The search covers 9 crystals that contain silicon and looks for an elastic constant C11 of 312 GPa within 6 GPa. Each candidate is calculated in turn with LDA in SIESTA 5.4.2.

Each candidate's volume per atom, as obtained in earlier calculations, is given here.

\begin{tabular}{lrr}
\hline
candidate & structure & volume per atom (Å³) \\
\hline
Si7Ge & I-42m & 20.27 \\
SiPbSbAs & R3m & 31.97 \\
Si7Pb & I-42m & 21.77 \\
SiSn & P-3m1 & 26.35 \\
BaSiO3 & cubic perovskite & 10.61 \\
HfTaSi2 & P4/mmm & 17.08 \\
CdSiN2 & R3m & 11.88 \\
SnSiO4 & F-43m & 22.39 \\
Si7Sn & I-42m & 21.43 \\
\hline
\end{tabular}

Earlier results for crystals that contain silicon indicate that those with a larger volume per atom mostly have a lower elastic constant C11, and the search uses this. Run 1: SnSiO4, giving 119 GPa. The result lies below the target, so the search moves to a smaller volume per atom. BaSiO3, at 10.61 Å³, gives 311 GPa. With this crystal the target 312 GPa is met, and the search ends after two runs.